The aim of this search is to identify, among 12 crystals of space group Amm2 that contain gallium, one whose volume per atom equals 23.161 Å³ to within 0.600 Å³. Each candidate was calculated individually with VASP at the LDA level. The table below lists the candidates together with their mean atomic mass, which is known in advance.

```
candidate    mean atomic mass (u)
Ga4P3N                       48.2
Ga4AsP3                      55.8
GaB3P2N2                     24.0
Ga4Sb3N                      82.3
Ga3InSb2As2                  89.7
AlGa3Sb4                     90.4
Ga3InAs2N2                   62.7
BaMg14Ga                     34.2
Ga4SbP3                      61.7
Ga3InAs2P2                   67.0
NbGaPb2O6                    67.3
Ga2In2SbAs3                  89.5
```

Previous results for crystals of space group Amm2 that contain gallium show a general tendency for the volume per atom to be larger when the mean atomic mass is higher, and candidates were chosen with this in mind. The calculation for Ga4SbP3, the first candidate, gives 21.562 Å³. Being below the target, this result points to a higher mean atomic mass. NbGaPb2O6, with 67.3 u, was therefore calculated next and gives 12.341 Å³. That NbGaPb2O6 lies further from the target than expected shows that the mean atomic mass is not all that matters. Since the result is too low, a candidate with a higher mean atomic mass was selected, namely AlGa3Sb4 (90.4 u), which gives 28.047 Å³. From the last two results, a linear estimate gives a mean atomic mass of approximately 83.2 u. Among the candidates not yet calculated, Ga4Sb3N (82.3 u) is nearest, and its value is 22.936 Å³. This is the crystal sought, identified after four runs.